Here are 10 crystals that contain boron. We want one whose effective hole mass comes to 1.28 mₑ, within 0.06 mₑ. Candidates are calculated one after another with r2SCAN+rVV10 in VASP. Previous work has computed the band gap for each candidate. The table collects these values.

\begin{tabular}{lr}
\hline
candidate & band gap (eV) \\
\hline
AlB2PN2 (I-4m2) & 1.383 \\
B2S3 (P3\_121) & 2.439 \\
GaB2PN2 (I-4m2) & 1.160 \\
B2PN (C2/m) & 0.848 \\
B3AsN2 (R32) & 1.355 \\
Ga5BN6 (P-62m) & 2.197 \\
KMgBO3 (P6\_3/mmc) & 4.991 \\
Al3B4N7 (Cm) & 3.394 \\
InBAsN (Amm2) & 1.232 \\
AlB2SbN2 (Cm) & 0.520 \\
\hline
\end{tabular}

Earlier results for crystals that contain boron show a pattern. Those with a larger band gap mostly have a larger effective hole mass. That helps steer the search.

1. Starting with InBAsN, we get 0.25 mₑ.
2. That is too low, so the next candidate should have a larger band gap. The choice is Al3B4N7, whose band gap is 3.394 eV. It gives 1.29 mₑ.

The result falls within the tolerance. This is the crystal the search set out to find.